### Screening of crystals of four elements for a target density

Among 14 crystals of four elements, which one reaches a density of 7.1 g/cm³ within 0.3 g/cm³? PBE calculations in the unnamed plane-wave code test one candidate at a time. Known values of the mean atomic mass for all candidates:

| candidate | structure | mean atomic mass (u) |
|---|---|---|
| LaNi2SnPb | I4mm | 116 |
| GeSn2Te2Se | P3m1 | 107 |
| YSc3Al2N6 | C2 | 30 |
| Au4GePbP4 | Amm2 | 119 |
| Sr2ZrTiO6 | Amm2 | 41 |
| Sr2HfSnO6 | P4/mmm | 57 |
| ZrHf3CN3 | Amm2 | 85 |
| ZrHfTi2O8 | C222 | 41 |
| Hf2TiCN2 | I4/mmm | 74 |
| TiTaV2C4 | P2/c | 47 |
| TiNbV2O8 | C2/m | 31 |
| CaSn2PbO6 | P4/mmm | 58 |
| AgAuAs2O6 | C2/c | 55 |
| FeNi3Pd3Pt | P-4m2 | 93 |

For crystals of four elements, earlier results link a higher mean atomic mass to a higher density in most cases. The choice of the next candidate follows this trend.

Starting with ZrHfTi2O8, the result is 5.2 g/cm³. The result is too low. A crystal with a higher mean atomic mass follows, Sr2HfSnO6 at 57 u, and gives 6.7 g/cm³. The last two results, joined by a straight line, call for a mean atomic mass near 61 u. Among those left, CaSn2PbO6 (58 u) is closest. It gives 7.0 g/cm³. Its result meets the target of 7.1 g/cm³ within the tolerance, and the search among the crystals ends.